Picking one of the crystals of space group R3m by its bulk modulus

Among 15 crystals of space group R3m, which one has a bulk modulus close to 41.8 GPa? We accept anything within 8.0 GPa. Each run is a SevenNet-0 calculation in SevenNet.

Earlier calculations already give the mean nearest-neighbour distance for each candidate. The table shows them.

```
candidate       mean nearest-neighbour distance (Å)
Al3GaCd4As4S4                                 2.416
CrAgTeSe                                      2.663
La2PdPtBi2                                    2.995
MgZn4O5                                       2.000
Ge9Pb                                         2.516
YAgSO                                         2.447
Ga4InN5                                       1.973
Si2Sn2C                                       2.268
Mg2Zn3O5                                      1.998
ZrHfTa2Nb2V2C8                                2.206
Li2Cd2PN                                      2.362
ZnSnTeSe                                      2.729
Zn3CdSeS3                                     2.414
B8AsP3N4                                      1.678
Mg2Zn3Cd2O7                                   2.022
```

Among crystals of space group R3m, earlier results link the two properties. A larger mean nearest-neighbour distance mostly comes with a lower bulk modulus. That guides the next choice. The first candidate is Mg2Zn3O5. Its bulk modulus comes out at 122.7 GPa. The result is too high, so the next mean nearest-neighbour distance should be larger. Li2Cd2PN has 2.362 Å. It gives 63.5 GPa. Draw a straight line through the last two results. It puts the target at a mean nearest-neighbour distance of about 2.495 Å. Of the crystals left, Ge9Pb comes nearest, at 2.516 Å. It gives 40.0 GPa. That is close enough to the target. This crystal is the one, and it took three runs to find.